This section describes a search among 8 crystals of four elements for an effective electron mass of 0.598 mₑ, with a tolerance of 0.030 mₑ. Calculations are performed with MS2 in VASP 6.6.1, one candidate at a time. Relaxed structures from r2SCAN+rVV10 served as input for the calculations reported here. The band gap of each candidate, known from earlier calculations, is listed below.

```
candidate  structure  band gap (eV)
Sr2GeSnF8       P4mm           3.77
WMo3Te6S2       Imm2           0.59
Pb4TeSe2S         Pm           0.40
SiPbTeC          R3m           0.31
Ca2GeSnF8       P4mm           3.84
NbSn2BiO6         R3           1.79
GeBiSbTe4        R3m           0.52
GeSnPb2F8       P4mm           3.43
```

Earlier results for crystals of four elements show that those with a larger band gap mostly have a larger effective electron mass. This is used to guide the choice of candidates. The calculation of Sr2GeSnF8 is carried out first and gives 0.705 mₑ. The last result exceeds the target. A candidate with a smaller band gap is therefore calculated: GeSnPb2F8 (3.43 eV), which yields 1.118 mₑ. Contrary to expectation, GeSnPb2F8 gives a value further from the target. This indicates that the band gap is not all that counts, and further candidates are considered. A smaller band gap is sought in the next candidate because the last result lies above the target. This leads to WMo3Te6S2, with 0.59 eV, which gives 0.605 mₑ. This crystal is therefore accepted as the one looked for, and the search is concluded.